### Finding the share of Ga replaced by Al that gives GaInN2 (P3m1) a chosen density

At which share of Ga replaced by Al does the density of GaInN2 (P3m1) reach 6.6 g/cm³, within 0.1 g/cm³? This section answers the question with PBEsol calculations in the unnamed code. The set of allowed settings is limited to 0, 33.3, 66.7 and 100 %.

The first run, at 33.3 %, gives 6.2 g/cm³. This is too low, and a single run does not show which way to go. So a second run is made at 66.7 %. It gives 5.9 g/cm³. That step moved away from the target. We therefore go to the other side, to 0 %, which gives 6.6 g/cm³. This meets the tolerance, and the search finishes.